The task was to determine at which biaxial strain in the (10-10) plane CdZnS2 (P6_3mc) has a density of 4.529 g/cm³ to within 0.010 g/cm³. I answered it with Stillinger-Weber runs in LAMMPS 22 Jul 2025. My runs are restricted to a fixed set of settings, namely -2, -1, 0, +1 and +2 %.

I began with a run at +2 %, which gave 4.418 g/cm³. The value so far is too low. Since stretching a crystal usually lowers its density, I moved to +1 %, which gave 4.475 g/cm³. A straight line through the last two runs reaches the target at about +0.1 %. The nearest available setting is 0 %, which gave 4.533 g/cm³. The result lies within the tolerance of the target, so no further runs are needed.